To find the biaxial strain in the (110) plane that brings the volume per atom of CrAgMoBiO8 (I-4) to 13.275 Å³ within 0.010 Å³, runs with CHGNet 0.3.0 in the chgnet package are made at several settings. Runs could be performed at -3, -2, -1 and 0 % and at no other settings.

The first run, at 0 %, gives 13.540 Å³. Here the value was too high, and stretching a crystal usually gives it more volume. The next setting chosen on that basis was −2 %, giving 13.339 Å³.

A straight line through the last two runs reaches the target at about −2.6 %. The nearest available setting is −3 %, which gives 13.274 Å³. The result falls within the tolerance, which concluded the search.

Below, each of the runs described in this section is listed in the order in which it was made.

| strain (%) | volume per atom (Å³) |
|---|---|
| 0 | 13.540 |
| −2 | 13.339 |
| −3 | 13.274 |